Which of 12 crystals of space group P-3m1 has a Fermi velocity of 11.4 ×10⁵ m/s, within 0.2 ×10⁵ m/s? The Fermi velocity is calculated with LDA in SIESTA 5.4.2, one candidate at a time. The crystal structures used here had previously been relaxed with PBE.

The table below gives the known mean atomic mass of every candidate.

```
candidate	mean atomic mass (u)
NiPd	83
VCuS2	45
CoAg	83
TiCuS2	44
TaVN2	65
CoCu	61
TaAlN2	59
NiCu2Ag	73
CuAuSn2	124
TaWN2	98
TaMoN2	76
MnZnTe2	94
```

For crystals of space group P-3m1, earlier work suggests a general tendency: where the mean atomic mass is higher, the Fermi velocity is mostly higher as well. The search makes use of this. The search starts with VCuS2, which gives 1.4 ×10⁵ m/s. With the value below the target, CuAuSn2 is chosen for its higher mean atomic mass of 124 u. Its result is 11.4 ×10⁵ m/s. The result identifies this crystal as the one sought, which concludes the search.